Target: a mean nearest-neighbour distance of 2.138 Å ± 0.008 Å, among 12 crystals of space group R32 that contain oxygen. Each mean nearest-neighbour distance is calculated individually with SevenNet-0 in SevenNet 0.13.0.

The mean atomic mass is available for each candidate beforehand:

```
candidate,mean atomic mass (u)
SrAl2SnO6,36
CeSc2PbO6,53
Sr2Au3Sb3O8,79
SrTiAl2O6,29
ScInO3,42
RbLiNb2O6,37
YAlO3,33
SrSc2SnO6,39
CaAl2SnO6,31
Ti2SnPbO6,52
Li2NbBiO6,41
BaAl2SnO6,41
```

In earlier results for crystals of space group R32 that contain oxygen, the mean nearest-neighbour distance is mostly larger where the mean atomic mass is higher. The search relies on this within these crystals.

For SrSc2SnO6, the first candidate, the calculated mean nearest-neighbour distance is 2.048 Å. Below the target, so the search turns to a higher mean atomic mass. CeSc2PbO6, at 53 u, yields 2.142 Å. CeSc2PbO6 meets the target of 2.138 Å with 2.142 Å, after two runs.